# Searching crystals that contain tantalum for a target formation energy

The task is to find which of 12 crystals that contain tantalum has a formation energy of -2.59 eV/atom, to within 0.10 eV/atom. We work through the candidates one by one. The calculations use RPBE in SIESTA 5.4.2.

We already know the mean atomic mass for all candidates. The table shows these values.

| candidate | structure | mean atomic mass (u) |
|---|---|---|
| Ta2O5 | I4/mmm | 63.1 |
| TaIrO4 | P2_1/c | 72.9 |
| Ta3Al3C5 | Cm | 62.2 |
| TaCo2Rh | P4/mmm | 100.4 |
| TaCu | CsCl type | 122.2 |
| Ta3SbO10 | Pmm2 | 58.9 |
| Ti2Ta2VN5 | I4mm | 57.9 |
| LiTaO3 | R3c | 47.2 |
| Ta3AlSi2C5 | Cm | 62.4 |
| ZrTaSiGe | Pm | 93.2 |
| TaWMo2P4 | Pmm2 | 85.1 |
| TaNbC2 | P4/mmm | 74.5 |

For crystals that contain tantalum, earlier results show that the mean atomic mass and the formation energy mostly rise together. So a higher mean atomic mass points to a higher formation energy. I chose candidates with this in mind.

1. First we calculate TaCu. It gives 0.22 eV/atom.
2. That value is too high. We move to a lower mean atomic mass and take Ta2O5, whose mean atomic mass is 63.1 u. The result is -2.67 eV/atom.

The value is close enough to -2.59 eV/atom. This crystal is the answer.